Among 11 crystals that contain sodium, the search is for a crystal with an effective hole mass of 2.42 mₑ, within 0.07 mₑ, and the candidates are taken one by one and calculated with r2SCAN+rVV10 using VASP.

As a starting point, the table below collects the band gap of each candidate, as obtained in earlier calculations.

| candidate | structure | band gap (eV) |
|---|---|---|
| NaReO4 | I4_1/amd | 4.19 |
| NaCNO | R3m | 4.94 |
| NaTlS2 | R-3m | 1.01 |
| NaCuI2 | R-3m | 1.88 |
| Na3SbO4 | P-43n | 2.95 |
| NaTlO2 | R-3m | 1.04 |
| Na2Se2S | Cmc2_1 | 0.99 |
| Na2AlGaS4 | I-4 | 3.78 |
| Na2TaNbO6 | C2 | 4.32 |
| NaLiTa2O6 | Amm2 | 3.04 |
| NaScSn2O6 | P4/mmm | 2.38 |

Among crystals that contain sodium, a larger band gap has mostly gone together with a larger effective hole mass in earlier results, which provides a guide for the search.

1. The first crystal calculated is Na2TaNbO6, which gives 2.54 mₑ.
2. With the value too high, the next choice is NaReO4, which has a smaller band gap of 4.19 eV and gives 2.42 mₑ.

The search therefore ends with this crystal, which matches the target of 2.42 mₑ after two runs.